At which strain along [010] under uniaxial stress does the mean nearest-neighbour distance of PtRu7 (Fmm2) reach 2.658 Å, within 0.003 Å? I answer this with PET-MAD-S 1.6 calculations in UPET 0.3.1. For this exercise, runs are possible at -2, -1, 0, +1 and +2 % only.

The first calculation is at 0 %. It gives 2.649 Å.

The current result is too low. I use the fact that stretching a crystal usually moves its atoms apart to choose the side, and run +2 %. The result is 2.677 Å.

A straight line through the last two runs reaches the target at about +0.6 %. The nearest setting available is +1 %, and it gives 2.664 Å.

No setting reaches the target within the tolerance. The neighbouring settings 0 % and +1 % give results on either side of 2.658 Å, but neither is close enough. The closest is +1 %, with 2.664 Å. A straight line between the two results reaches 2.658 Å at about +0.6 %.